# Which of the sheets that contain phosphorus has the required energy above the bulk

Among 10 sheets that contain phosphorus, we want the one whose energy above the bulk lies within 0.007 J/m² of 0.401 J/m². We calculate the energy above the bulk for one candidate at a time with rev-vdW-DF2, using VASP 6.6.1. Earlier calculations give the following values of layer spacing for the candidates:

```json
[
  {"candidate": "LuTlPI", "form": "2 layers", "layer spacing (Å)": 8.59},
  {"candidate": "NiPO3", "form": "2 layers", "layer spacing (Å)": 5.18},
  {"candidate": "CdSnP2S6", "form": "3 layers", "layer spacing (Å)": 6.46},
  {"candidate": "MnPS3", "form": "2 layers", "layer spacing (Å)": 6.43},
  {"candidate": "Ni2As3P2F3", "form": "2 layers", "layer spacing (Å)": 6.67},
  {"candidate": "CrPI", "form": "4 layers", "layer spacing (Å)": 6.16},
  {"candidate": "Ni2SbPS6", "form": "2 layers", "layer spacing (Å)": 6.27},
  {"candidate": "B3P2N", "form": "2 layers", "layer spacing (Å)": 3.45},
  {"candidate": "Fe2PBr", "form": "4 layers", "layer spacing (Å)": 5.82},
  {"candidate": "AlPN2", "form": "2 layers", "layer spacing (Å)": 6.63}
]
```

For sheets that contain phosphorus, previous results indicate that the energy above the bulk mostly falls as the layer spacing rises: a larger layer spacing tends to mean a lower energy above the bulk. The choice of candidate follows this trend. Run 1: CdSnP2S6, giving 0.266 J/m². To bring the value up toward the target, we try a smaller layer spacing. NiPO3, at 5.18 Å, gives 0.366 J/m². That is below the target, so the next candidate should have a smaller layer spacing: B3P2N, whose layer spacing is 3.45 Å. It gives 0.403 J/m². That meets the requirement, and this crystal is the one the search was after. The search took three runs.